The volume per atom of AlH3 (R-3c) is to be brought to 6.820 Å³, within 0.100 Å³, by adjusting the pressure. All runs use vdW-DF-C09 in SIESTA. Calculations are available only at the following settings: 0, 5, 10, 15 and 20 GPa.

At 0 GPa, the initial calculation yields 8.246 Å³. At this stage the result is too high. It is known that pressure lowers the volume per atom. The search therefore moves to 5 GPa, where the value is 7.390 Å³.

A linear estimate from the last two results places the target near 8.3 GPa. At 10 GPa, the closest setting available, the value is 6.861 Å³. This lies within the tolerance, and the search ends here.